Selection of crystals that contain tellurium by mean nearest-neighbour distance

Calculations with WC in GPAW are used to search 14 crystals that contain tellurium for a mean nearest-neighbour distance of 2.827 Å, within 0.020 Å. One candidate is calculated at a time.

The table below lists the known mean atomic mass for each candidate.

\begin{tabular}{lrr}
\hline
candidate & structure & mean atomic mass (u) \\
\hline
Ga2TeSeS & Cc & 75.62 \\
Cd2TeS & Pmn2\_1 & 96.12 \\
AlGaTeS2 & Cc & 57.69 \\
Ge3Te2Se & I4/mmm & 92.01 \\
MgPbTeSe & P3m1 & 109.52 \\
LiAl3Ag2Te6 & P31m & 89.10 \\
HgZnTe2 & P3m1 & 130.29 \\
Cd3Te2Se & I4/mmm & 111.90 \\
MgZnCdTe3 & P3m1 & 97.48 \\
CdPbTe2 & Pmn2\_1 & 143.70 \\
Ag4TeS5 & I4/m & 71.94 \\
Pb3TeSeS & P3m1 & 143.37 \\
NaGa2TlTe4 & I422 & 109.65 \\
AlInHgTe2S2 & C2 & 94.53 \\
\hline
\end{tabular}

For crystals that contain tellurium, earlier results indicate that the mean nearest-neighbour distance is mostly larger where the mean atomic mass is higher. This trend is used to select the next candidate.

1. For Pb3TeSeS, the first candidate, the calculated mean nearest-neighbour distance is 3.031 Å.
2. With the result too high, a candidate with a lower mean atomic mass is selected, namely Cd3Te2Se at 111.90 u. It yields 2.862 Å.
3. Drawing a straight line through the two most recent results gives a mean atomic mass of roughly 105.38 u. Among those left, MgPbTeSe (109.52 u) is nearest and yields 2.762 Å.
4. The result lies below the target, so NaGa2TlTe4 is taken next because of its higher mean atomic mass of 109.65 u. It gives 2.839 Å.

This crystal matches the target of 2.827 Å within the tolerance. The search ends after four runs.